The question is which of 11 crystals of two elements reaches a band gap of 5.757 eV, within 0.060 eV. Candidates are calculated one after another using revPBE+D3(BJ) in Quantum ESPRESSO 7.5. Before these runs, all structures were relaxed using PBE+D3(BJ). Candidates with their known mean atomic mass:

```
candidate       mean atomic mass (u)
GaS (P6_3/mmc)                    51
Bi2O3 (Fdd2)                      93
SeS2 (C2)                         48
As8S9 (R-3m)                      52
In2Te3 (R-3m)                    122
Sb2Se3 (Pnnm)                     96
Sb2Te3 (R-3m)                    125
InSe (R3m)                        97
SbP (P2_1)                        76
SnO (P4/nmm)                      67
MgCl2 (R-3m)                      32
```

The choice follows earlier results for crystals of two elements: those with a higher mean atomic mass mostly have a smaller band gap. The first candidate is InSe. Its band gap comes out as 0.400 eV. That is below the target, so the next candidate should have a lower mean atomic mass: MgCl2, whose mean atomic mass is 32 u. It gives 5.794 eV. Found after two runs: this crystal is within the tolerance of the target value.